### Selecting from crystals of space group P3m1 that contain nitrogen by effective hole mass

The task is to find, among 11 crystals of space group P3m1 that contain nitrogen, the one with an effective hole mass of 0.833 mₑ within 0.060 mₑ. Calculations with PBEsol in ABINIT 10.8.3 treat the candidates one by one.

For each candidate, the band gap is already known from earlier calculations:

```
candidate    band gap (eV)
AlB3P2N2              0.58
YAl7N8                2.59
InBN2                 0.82
AlBN2                 4.00
LuCuNCl               1.48
Al7InN8               1.41
YScAl2In2N6           1.40
GaBN2                 3.32
ScAlN2                3.09
ScAlInN3              1.62
Al3Ga2InN6            1.00
```

The search relies on a trend from earlier results for crystals of space group P3m1 that contain nitrogen: where the band gap is larger, the effective hole mass is mostly larger as well.

Starting with Al3Ga2InN6, the search obtains 0.661 mₑ. That is too low, so the next candidate has a larger band gap: YScAl2In2N6, with a band gap of 1.40 eV. It gives 0.692 mₑ. The last two results, joined by a straight line, point to a band gap of about 3.22 eV. GaBN2 (3.32 eV) lies nearest and gives 0.713 mₑ. Too low. A candidate with a larger band gap follows, namely AlBN2 at 4.00 eV, and yields 0.834 mₑ. After four runs, AlBN2 reaches the target with a value of 0.834 mₑ.